We search 13 crystals of space group P-6m2 that contain iridium for a density of 10.66 g/cm³, within 0.20 g/cm³, using PBE calculations in VASP, one candidate after another.

The following table gives the mean atomic mass, which is known in advance for all candidates:

| candidate | mean atomic mass (u) |
|---|---|
| PdIr | 149 |
| Ag4Pt3Ir | 151 |
| NiIr5 | 170 |
| GaIr2As | 132 |
| Mn6NiIr | 73 |
| PdIr4Si | 151 |
| GaIr2Pb | 165 |
| NiIrRu2 | 113 |
| Ag4PtIr3 | 150 |
| Mn6AuIr | 90 |
| Co6AgIr | 82 |
| GaIr2Sb | 144 |
| Cu6RhIr | 85 |

In earlier results for crystals of space group P-6m2 that contain iridium, crystals with a higher mean atomic mass mostly show a higher density. That is the rule used here to select candidates. The search begins with PdIr4Si, whose density is 17.28 g/cm³. That is too high, so the next candidate should have a lower mean atomic mass: Mn6NiIr, with 73 u. It gives 10.72 g/cm³. Since the result lies within the tolerance, the search is over and this crystal is the one sought.